The target is a minimum direct gap of 4.431 eV for AlN (rock salt), with an accepted deviation of 0.009 eV. The required thickness of a film with (001) faces is found from a series of HSE06@PBE calculations in GPAW. These calculations were performed on structures that had already been relaxed at the r2SCAN level. No setting other than 4, 6.1, 8.1 and 10.1 Å can be used in a run.

At 10.1 Å, a value of 4.454 eV is obtained in the first run. The first run was made at the extreme setting of the range, and the value obtained there was too high. Only settings on one side remain, so 6.1 Å is run next. It gives 4.350 eV. The runs at 6.1 Å and 10.1 Å lie on either side of the target, so an intermediate setting of 8.1 Å is used. This gives 4.431 eV. The search therefore ends, the target of 4.431 eV having been reached within the tolerance after three runs.

A complete record of the runs is given in the following table, ordered as they were performed.

| thickness (Å) | minimum direct gap (eV) |
|---|---|
| 10.1 | 4.454 |
| 6.1 | 4.350 |
| 8.1 | 4.431 |